Target: a formation energy of -1.135 eV/atom, within 0.060 eV/atom. Candidates: 9 crystals of space group P4/mcc that contain oxygen. Method: MACE-MPA-0 in MACE 0.3.16, one calculation at a time.

The table lists the volume per atom of each candidate. The values come from earlier calculations.

| candidate | volume per atom (Å³) |
|---|---|
| Sr2HfRuO6 | 13.3 |
| NbO4 | 11.1 |
| Sr2TiSnO6 | 12.9 |
| Sr2ZrHfO6 | 14.2 |
| Sr2HfSnO6 | 13.8 |
| Sr2GaSbO6 | 12.8 |
| Sr2HfTaO6 | 13.7 |
| NbRuPb2O6 | 13.3 |
| Sr2ZrSnO6 | 14.1 |

For crystals of space group P4/mcc that contain oxygen, a larger volume per atom mostly goes with a lower formation energy. We use this to pick the next candidate.

1. First candidate: NbRuPb2O6, giving -1.651 eV/atom.
2. The value falls short. The choice moves to a smaller volume per atom: Sr2GaSbO6, at 12.8 Å³. It gives -2.348 eV/atom.
3. With Sr2GaSbO6 the result got worse, not better. So the volume per atom is not the whole story. The search continues. Since the result is too low, the next candidate has a smaller volume per atom. This is NbO4, with 11.1 Å³. Its result: -1.144 eV/atom.

This is the crystal that was sought.